The aim was to find the biaxial strain in the (010) plane at which the strain normal to the plane of IrRu3O8 (Cmmm) came to -0.86 %, within 0.20 %. The runs used MACE-MPA-0 in MACE. Only a fixed set of settings was available for the simulations: -2, -1, +1 and +2 %.

At -1 %, the starting point, the result was 0.85 %.

The value so far was too high. Since a crystal that is stretched in a plane usually gets thinner across it, the next run used +1 %, which gave -0.79 %. This result fell within the tolerance, so no further runs were needed. In all, the search took two runs.